Here the question is which of 14 crystals with the rock-salt structure reaches a maximum zone-centre phonon frequency without LO shift of 98.30 cm⁻¹ within 10.00 cm⁻¹, answered by calculating one candidate at a time with PBEsol in GPAW.

The bulk modulus of each candidate, known from earlier calculations, is listed in the following table.

| candidate | bulk modulus (GPa) |
|---|---|
| YSb | 66.42 |
| MgTe | 50.22 |
| LaBi | 53.18 |
| LaS | 90.42 |
| YBi | 60.22 |
| YAs | 83.13 |
| AlAs | 88.77 |
| TiAs | 129.07 |
| LaAs | 71.57 |
| HfGe | 125.78 |
| CeO | 167.06 |
| InC | 145.08 |
| CsBr | 12.58 |
| SrO | 93.75 |

In earlier results for crystals with the rock-salt structure, a higher bulk modulus usually came with a higher maximum zone-centre phonon frequency without LO shift. Candidates were selected with this in mind.

Calculation starts with SrO, which gives 209.15 cm⁻¹. As the value is above the target, MgTe is chosen next for its lower bulk modulus of 50.22 GPa, and it gives 158.64 cm⁻¹. The value lies above the target. The search therefore moves to CsBr, whose bulk modulus of 12.58 GPa is lower, and obtains 72.40 cm⁻¹. At the end of the search, no candidate matched. The results so far, combined with the rule that guided the selection, narrow the expected bulk modulus to values between 12.58 GPa and 50.22 GPa. No candidate left untried falls within these bounds. The closest result, 72.40 cm⁻¹, was obtained for CsBr over three runs in total.